Search over share of Pt replaced by Co for a chosen maximum atomic spin moment of FeNi2Pt (Pm)

The maximum atomic spin moment of FeNi2Pt (Pm) depends on the share of Pt replaced by Co, and PBEsol runs in GPAW are used to find where it reaches 2.791 μB, within 0.020 μB. The set of permitted settings is limited to 0, 33.3, 66.7 and 100 %.

At 33.3 %, the first run yields 2.727 μB.

With one result too low and no direction known, the next run goes to 0 %. It gives 2.840 μB. Between 0 % and 33.3 % the result passes the target of 2.791 μB, but both values stay outside the tolerance and no further setting is available. The best result is 2.840 μB, at 0 %. A straight line through the two results reaches the target at about 14 %.